## Which pressure brings GeBi2Te2S2 (I-4m2) to the desired mean nearest-neighbour distance

The question was at which pressure the mean nearest-neighbour distance of GeBi2Te2S2 (I-4m2) comes to 2.826 Å, within 0.005 Å. I answered it by calculations with PBEsol in the unnamed code. Only the settings 0, 2, 4, 6 and 8 GPa can be run, and no values in between.

A first run at 0 GPa gave a value of 2.861 Å. It is known that pressure usually brings the atoms closer together. As the value was too high, the next run used 2 GPa, and the result was 2.829 Å. With this result the target is met within the tolerance, after two runs.